Among 13 crystals that contain molybdenum, the one with a formation energy of -0.411 eV/atom, within 0.070 eV/atom, is sought. The formation energy is calculated for one candidate at a time with vdW-DF-C09 in SIESTA. For each candidate, the mean nearest-neighbour distance has been obtained in earlier calculations. These values are collected in the table below.

```
candidate            mean nearest-neighbour distance (Å)
VMoSe5 (I4mm)                                      2.334
ReMoSe2S2 (P3m1)                                   2.452
HfCdMoO6 (P312)                                    1.987
Ti4NbW2MoSi8 (Amm2)                                2.590
Re3MoO12 (P4/mmm)                                  1.870
Ti4AlMo2Sn (R-3m)                                  2.713
ReMo3S8 (Pmm2)                                     2.401
LiMo3S6 (P-3m1)                                    2.437
ZrHfW2Mo2 (Imm2)                                   2.818
WMoTe2Se2 (P-6m2)                                  2.642
VMoS5 (I4mm)                                       2.200
MoSnS4 (P-6m2)                                     2.518
In2MoO6 (P-31m)                                    1.988
```

For crystals that contain molybdenum, a larger mean nearest-neighbour distance has been found in earlier results to go mostly with a higher formation energy, and the selection was guided accordingly. For ZrHfW2Mo2, the first candidate, the formation energy is calculated to be -0.132 eV/atom. Since the value is too high, the search moves to a smaller mean nearest-neighbour distance. For Ti4AlMo2Sn, with 2.713 Å, -0.313 eV/atom is obtained. The straight line through the latest two results reaches the target near a mean nearest-neighbour distance of 2.656 Å. WMoTe2Se2, whose mean nearest-neighbour distance of 2.642 Å is the closest of the remaining candidates, is calculated next and gives -0.374 eV/atom. This is within the tolerance of the target, -0.411 eV/atom, and this crystal is therefore identified as the one sought. The search ended after three runs.